AlNi (CsCl type), density. Want 7.4 g/cm³, within 0.2 g/cm³. Will scan share of Al replaced by In. PET-OMAD-S calculations in UPET. Settings are limited to 0, 33.3, 66.7 and 100 %. Other values cannot be run.

Run 1, at 100 %, gives 9.7 g/cm³. The value from the first run was too high. That run was already at an end of the available settings. So the search moves to the one side left. Next is 33.3 %, with 7.4 g/cm³. The result is within the tolerance. The search is finished after two runs.